Finding the thickness of a film with (110) faces that gives InAs (zinc blende) a target minimum direct gap

This page tracks a search for the thickness of a film with (110) faces that brings the minimum direct gap of InAs (zinc blende) to 0.6 eV within 0.1 eV, with each run done in GPAW at the PBEsol level. Because runs can only be done at 4.3, 6.4, 8.6 and 10.7 Å, the question has to be settled at one of these settings.

Starting from 6.4 Å, the result is 0.9 eV. This is too high, and a single run does not tell us which way to go, so a second run is made at 8.6 Å. It gives 0.8 eV.

The last step went the right way but not far enough, so the next run goes further, to 10.7 Å. It gives 0.6 eV. This lies within the tolerance of the target, so the search ends here, after three runs.